The aim is to find the biaxial strain in the (0001) plane at which the volume per atom of Cu2SeS (P3m1) equals 18.07 Å³ to within 0.04 Å³. Calculations were performed with LDA in SIESTA 5.4.2. Calculations are available only at -1, 0, +1 and +2 %.

Starting at 0 %, the calculation gives 17.57 Å³.

Because stretching a crystal usually gives it more volume and the present value is too low, setting +2 % was taken next. It gave 18.07 Å³.

This value lies within the tolerance of the target, and the search stops here.